The aim is to identify one of 11 crystals that contain lithium with a bulk modulus of 24.58 GPa, accurate to 3.00 GPa, and PBEsol+D3 calculations in SIESTA 5.4.2 are carried out candidate by candidate.

For each of the candidates, the volume per atom has already been calculated in earlier work, and these values are collected in the table below.

| candidate | structure | volume per atom (Å³) |
|---|---|---|
| LiInS2 | R-3m | 18.11 |
| Li2S | Pnma | 13.66 |
| LiAsI4 | C2/m | 31.55 |
| LiInO2 | R-3m | 10.81 |
| Li2S | P6_3/mmc | 15.09 |
| Li2S | antifluorite | 14.84 |
| Li2CdSnS4 | I-42m | 21.68 |
| LiAsBr4 | C2/m | 25.06 |
| LiZnAs | half-Heusler | 16.46 |
| LiZnN | half-Heusler | 9.37 |
| LiZnP | half-Heusler | 14.96 |

Among crystals that contain lithium, earlier results indicate that a larger volume per atom mostly goes together with a lower bulk modulus, which served as a guide in selecting the next candidate.

The first candidate is Li2S (antifluorite), whose bulk modulus comes out as 46.71 GPa. As the result exceeds the target, the search turns to a crystal with a larger volume per atom, namely Li2CdSnS4 (21.68 Å³), and obtains 45.18 GPa. Because the last value is too high, LiAsBr4 is chosen next for its larger volume per atom of 25.06 Å³, yielding 24.74 GPa. As this result meets the target within the tolerance, this crystal is the one being looked for, and the search was complete after three runs.